Among 10 crystals that contain iron, we look for a degree of spin polarisation near the Fermi level of 67.17 % within 0.90 %. Candidates are run one after another, with r2SCAN in the unnamed plane-wave code. All crystal structures had been relaxed with LDA before these calculations. For all candidates, the mean atomic mass is known in advance:

| candidate | structure | mean atomic mass (u) |
|---|---|---|
| Fe3CoNiPt | P3m1 | 80 |
| Fe2SeO | I-4m2 | 52 |
| Fe3NiPdPt | P3m1 | 88 |
| FeCo2Pt | C2/m | 92 |
| Mn2FeCoB4 | Pm | 33 |
| FeCo5Pd2 | P3m1 | 70 |
| Mn2FeCo | Pmmm | 56 |
| Fe3CoB2 | Fmm2 | 41 |
| BiFeO3 | R3c | 63 |
| Fe2Co3Ni3 | P-4m2 | 58 |

Earlier results show a trend for crystals that contain iron. A higher mean atomic mass usually comes with a higher degree of spin polarisation near the Fermi level. We choose candidates with this in mind.

We calculate Fe3NiPdPt first and get 59.83 %.

That falls short. A higher mean atomic mass should help, so we take FeCo2Pt with 92 u. It yields 67.75 %.

That matches 67.17 %. The search ends after two runs.